Among 10 crystals of space group P-3m1, we search for one whose shear modulus is 20.1 GPa within 4.0 GPa. The candidates are calculated one by one with PBEsol, using VASP. Earlier calculations provide the mean nearest-neighbour distance of every candidate, as summarized in the following table.

| candidate | mean nearest-neighbour distance (Å) |
|---|---|
| BaSr2Hg3 | 3.401 |
| NiPd | 2.499 |
| Zn2CdSb2 | 2.780 |
| CsRb2I3 | 3.790 |
| LaYAl2O6 | 1.944 |
| CuAgSn2 | 2.670 |
| LiSbS2 | 2.701 |
| Ir3Si2 | 2.414 |
| Pb3SeS2 | 2.971 |
| WMoN2 | 2.166 |

In crystals of space group P-3m1, as earlier results show, the shear modulus mostly decreases as the mean nearest-neighbour distance becomes larger. This served as our guide in the search. First we calculate WMoN2 and obtain 251.0 GPa. The result is above the target. We therefore pick CsRb2I3, whose mean nearest-neighbour distance is larger at 3.790 Å, and obtain 7.6 GPa. The last result falls short, so we go to BaSr2Hg3, where the mean nearest-neighbour distance is smaller (3.401 Å). The calculation gives 16.6 GPa. This is the crystal we were looking for, so the search ends here.